The question is which pressure brings the lattice parameter c of Si4Ge5Pb2C (P3m1) to 24.658 Å, within 0.040 Å. It is answered with rVV10 in the unnamed plane-wave code. The data set covers 0, 1.5, 3, 4.5 and 6 GPa and no other settings.

The first run, at 0 GPa, gives 25.402 Å. The value so far is too high. Since pressure usually shortens the lattice parameters, the next run uses 3 GPa. It gives 24.977 Å.

The last step helped, but not enough. Next is 4.5 GPa. It gives 24.811 Å. The last two runs give a linear estimate of about 5.9 GPa. The next run is at 6 GPa, the nearest available setting. It gives 24.672 Å. This matches the target of 24.658 Å within the tolerance. The search stops after four runs.